## Which of the crystals of the Cu3Au type has the wanted maximum zone-centre phonon frequency without LO shift?

The task is to find, among 13 crystals of the Cu3Au type, a crystal whose maximum zone-centre phonon frequency without LO shift is 220 cm⁻¹ to within 7 cm⁻¹. I run PET-OMat-S calculations in UPET 0.3.1 for one candidate after another. The table below gives the mean atomic mass of each candidate, which is known in advance.

```
candidate  mean atomic mass (u)
AgMo3                     98.93
LiAu3                    149.46
AlPd3                     86.56
La3In                    132.89
GaAu3                    165.16
LuAl3                     63.98
Co3W                      90.16
Fe3Sb                     72.32
Ti3Rh                     61.63
ZnPt3                    162.66
Mg3Pd                     44.83
Mg3Mn                     31.96
TaCo3                     89.44
```

Earlier results on crystals of the Cu3Au type link a higher mean atomic mass to a lower maximum zone-centre phonon frequency without LO shift in most cases, and I rely on that when picking candidates. My first calculation is for LuAl3, and it gives 272 cm⁻¹. That is too high, so I turn to a crystal with a higher mean atomic mass: AgMo3, whose mean atomic mass is 98.93 u. It gives 220 cm⁻¹. This candidate is the one I wanted, found after two runs.